**A target electron affinity: choosing among films that contain phosphorus**

The task: among 11 films that contain phosphorus, find one with an electron affinity of 3.562 eV, within 0.040 eV. Each candidate takes a PBEsol calculation in SIESTA 5.4.2, run one after another. All structures had first been relaxed with a separate method, PBE. Here is the band gap of each candidate, as found in earlier calculations.

| candidate | crystal structure | film | band gap (eV) |
|---|---|---|---|
| Al5AsP3N(100) | – | 8 Å, N at the surface | 1.2 |
| Ga3SbAsP(11-20) | P3m1 | 6.2 Å | 0.3 |
| InBPN(11-20) | R3m | 10.2 Å | 0.3 |
| GaInP2(11-20) | R3m | 4.1 Å | 1.9 |
| Al6Sb2AsP3(100) | C2 | 6.1 Å | 0.3 |
| GaP(110) | zinc blende | 3.9 Å | 1.9 |
| Al3B2As3P2(11-20) | R3m | 7.5 Å | 0.8 |
| In5AsP4(100) | Imm2 | 4.2 Å | 1.8 |
| Al3InSb2P2(010) | Cm | 4.2 Å | 1.7 |
| MgSnP2(110) | I-42d | 6.3 Å | 0.6 |
| LiP5(100) | Pna2_1 | 5.3 Å | 0.6 |

Earlier results show a rule for films that contain phosphorus: if the band gap is larger, the electron affinity is mostly smaller. The choice follows this rule.

First comes Ga3SbAsP(11-20): 4.616 eV. The result is above the target, so we move to a larger band gap. The crystal Al3InSb2P2(010), at 1.7 eV, gives 3.546 eV. So this is the crystal we wanted, found after two runs.